Our aim was to tune the strain along [100] under uniaxial stress until the mean nearest-neighbour distance of Ta2Nb2CN3 (Cm) came within 0.002 Å of 2.177 Å. All runs were done in VASP with r2SCAN. The calculations could be done at -3, -2, -1 and 0 % only.

The run at −3 % comes out at 2.163 Å. Our current value is too low. From physics we expect that stretching a crystal usually moves its atoms apart. Following that, we chose −2 %, and it gave 2.176 Å. That lies within the tolerance of the target, so no more runs are needed.